**A screen of crystals that contain strontium for a chosen Debye temperature**

Which of 9 crystals that contain strontium has a Debye temperature of 463.88 K, within 10.00 K? To answer this, we run MACE-MPA-0+D3(BJ) calculations in MACE, one candidate at a time.

The following table gives the mean atomic mass for each candidate, which is known before the search.

```
candidate           mean atomic mass (u)
Sr3ZnO4 (Pm-3m)                       49
Sr2ScNbO6 (Fm-3m)                     41
SrSn2PbO6 (Pmm2)                      63
Sr3HfGeO7 (I4mm)                      52
SrCd2O3 (Immm)                        60
BaSrZrTiO6 (I-4)                      46
Sr4Sb2O (I4/mmm)                      87
BaSrZrPdO6 (F-43m)                    52
BaSrP4O12 (P2/m)                      30
```

Among crystals that contain strontium, a higher mean atomic mass mostly goes with a lower Debye temperature, according to earlier results. This guides which candidate I pick next.

For the first candidate, SrCd2O3, we obtain 329.91 K. This is below the target, so we pick a crystal with a lower mean atomic mass next: Sr2ScNbO6, with a mean atomic mass of 41 u. It gives 587.19 K. We fit a straight line to the last two results and obtain a mean atomic mass of about 50 u for the target. The closest remaining candidate, Sr3ZnO4 with 49 u, gives 465.00 K. This matches 463.88 K within the tolerance, so the search ends here after three runs.